### Search among films that contain zinc for a set band gap

This memo tracks a search over 14 films that contain zinc. Target band gap: 1.42 eV, within 0.10 eV. Runs use r2SCAN in the unnamed plane-wave code, one crystal at a time. Earlier calculations give the mean nearest-neighbour distance of each candidate:

```json
[
  {"candidate": "Zn2SiO4(010)", "crystal structure": "Pbam", "film": "9.4 Å", "mean nearest-neighbour distance (Å)": 1.8265},
  {"candidate": "ZnInAsSe(11-20)", "crystal structure": "R3m", "film": "12.5 Å", "mean nearest-neighbour distance (Å)": 2.4795},
  {"candidate": "ZnP2(100)", "crystal structure": "Pna2_1", "film": "4.6 Å", "mean nearest-neighbour distance (Å)": 2.2176},
  {"candidate": "Zn5Te3S2(11-20)", "crystal structure": "R3m", "film": "4.1 Å", "mean nearest-neighbour distance (Å)": 2.3810},
  {"candidate": "ZnInAsTe(11-20)", "crystal structure": "R3m", "film": "6.4 Å", "mean nearest-neighbour distance (Å)": 2.5229},
  {"candidate": "ZnAl4As4Se(11-20)", "crystal structure": "R3m", "film": "6.0 Å", "mean nearest-neighbour distance (Å)": 2.4097},
  {"candidate": "Mg3Zn2CdO6(10-10)", "crystal structure": "P31m", "film": "5.0 Å", "mean nearest-neighbour distance (Å)": 1.9148},
  {"candidate": "MgZn4S5(11-20)", "crystal structure": "R3m", "film": "7.8 Å", "mean nearest-neighbour distance (Å)": 2.2855},
  {"candidate": "ZnGaAu(10-10)", "crystal structure": "P-62m", "film": "12.5 Å", "mean nearest-neighbour distance (Å)": 2.6387},
  {"candidate": "Ba2ZnAsN(010)", "crystal structure": "P2_1/m", "film": "4.1 Å", "mean nearest-neighbour distance (Å)": 2.1822},
  {"candidate": "MgZnPd2(101)", "crystal structure": "–", "film": "9 Å, Mg at the surface", "mean nearest-neighbour distance (Å)": 2.5978},
  {"candidate": "CaZnNiP2(100)", "crystal structure": "I-4m2", "film": "3.9 Å", "mean nearest-neighbour distance (Å)": 2.3633},
  {"candidate": "ZnSe(11-20)", "crystal structure": "wurtzite", "film": "4.0 Å", "mean nearest-neighbour distance (Å)": 2.3683},
  {"candidate": "Zn4SeS3(11-20)", "crystal structure": "P3m1", "film": "5.7 Å", "mean nearest-neighbour distance (Å)": 2.2890}
]
```

Earlier results on films that contain zinc are used here. In that group, the band gap is mostly smaller where the mean nearest-neighbour distance is larger.

First candidate: ZnGaAu(10-10). Its band gap is 0.00 eV.

Too low, so we look for a smaller mean nearest-neighbour distance. Zn5Te3S2(11-20) has 2.3810 Å. It gives 3.09 eV.

By a straight line through the last two results, the target lies near 2.5203 Å in mean nearest-neighbour distance. ZnInAsTe(11-20) is closest at 2.5229 Å. It gives 1.05 eV.

A linear estimate puts the target at about 2.4972 Å in mean nearest-neighbour distance. The nearest candidate left is ZnInAsSe(11-20), with 2.4795 Å. Result: 1.41 eV.

This is the crystal in question, and the search is done.